Which of 14 crystals of two elements has a mean nearest-neighbour distance of 2.52 Å, within 0.03 Å? We compute the mean nearest-neighbour distance one candidate at a time with PET-OMat-S in UPET 0.3.1.

Each candidate with its known mean atomic mass:

| candidate | mean atomic mass (u) |
|---|---|
| GaIn7 (Cmmm) | 109 |
| Fe3Si (Cu3Au type) | 49 |
| Hf2Ta (P-3m1) | 179 |
| Al7Si (P4/mmm) | 27 |
| TiNb (CsCl type) | 70 |
| Ni3Si2 (P-6m2) | 46 |
| Al3Co4 (I4/mmm) | 45 |
| Cu8Pt (I4/mmm) | 78 |
| GeO2 (P6_3/mmc) | 35 |
| Al4In (R-3m) | 45 |
| Al2Co (antifluorite) | 38 |
| FePt3 (Cu3Au type) | 160 |
| GaSb (NiAs type) | 96 |
| NiIr5 (P-6m2) | 170 |

For crystals of two elements, earlier results mostly pair a higher mean atomic mass with a larger mean nearest-neighbour distance, and this guides the search.

The first candidate is Hf2Ta, with a mean nearest-neighbour distance of 3.02 Å. Above the target, hence GaSb next, whose mean atomic mass of 96 u is lower. Result: 2.91 Å. Since the value is too high, we pick Al2Co with its lower mean atomic mass (38 u) and obtain 2.45 Å. The last two results, joined by a straight line, suggest a mean atomic mass of roughly 47 u. The remaining candidate nearest to it, Ni3Si2 at 46 u, yields 2.30 Å. The result for Ni3Si2 moved away from the target, against the rule of thumb, so the mean atomic mass is not all that counts. The search continues. Since the value is too low, we pick Cu8Pt with its higher mean atomic mass (78 u) and obtain 2.54 Å. The target, 2.52 Å, is met within tolerance, so the search ends with this crystal after five runs.